The question is at what pressure the minimum direct gap of AlN (P4_2/mnm) equals 3.81 eV, give or take 0.01 eV. Each run is a PBEsol calculation in the unnamed code. Only a fixed set of settings can be run here: -2, -1, 0, 0.3, 0.7, 1.5, 3, 5, 7.5 and 10 GPa.

We start at 10 GPa and get 4.07 eV. Too high on the first run, at the edge of the range. Only one direction is left to search. With 7.5 GPa, the result is 4.00 eV. A linear estimate from the last two points puts the target near 0.71 GPa. We run the closest available setting, 0.7 GPa, and get 3.79 eV. The last two runs, joined by a straight line, point to about 1.35 GPa. So the next run is at 1.5 GPa, the nearest setting available, and it gives 3.81 eV. The search ends at 1.5 GPa, where 3.81 eV is close enough to 3.81 eV.